The task is to find the biaxial strain in the (001) plane at which Ni6Si5Ge (Pmm2) has a density of 6.82 g/cm³. A deviation of 0.02 g/cm³ is allowed. Each run is a calculation with PBEsol, done in VASP. The allowed settings are -3.6, -2.4, -1.2 and 0 %. We cannot run a calculation at any other setting.

At 0 %, the first calculation gives 6.75 g/cm³. We have a value that is too low. It is known that stretching a crystal usually lowers its density. This points to -1.2 % as the next setting. That run gives 6.87 g/cm³. The search ends without a match. The results for -1.2 % and 0 % lie on either side of 6.82 g/cm³. Both miss the tolerance. We report -1.2 %, which comes closest with 6.87 g/cm³. Drawing a straight line between the two results gives about -0.7 % for the target.